How the pressure can bring NiCu (Cmmm) to a wanted lattice parameter a

The aim of this part is to find the pressure at which the lattice parameter a of NiCu (Cmmm) reaches 2.5783 Å, to within 0.0020 Å, using PET-OMat-S calculations in UPET. Only the settings 0, 3, 6, 9 and 12 GPa were available for the runs.

I started with a run at 0 GPa, which gives 2.6160 Å. Physics gives a clear hint here: pressure usually shortens the lattice parameters. With the value too high, the next setting to try was 6 GPa, and it produced 2.5964 Å. A linear estimate from the last two runs puts the target near 11.5 GPa, so I chose the nearest available setting, 12 GPa, where the result is 2.5789 Å. As this falls within the allowed deviation from 2.5783 Å, the search stopped here, having taken three runs in total.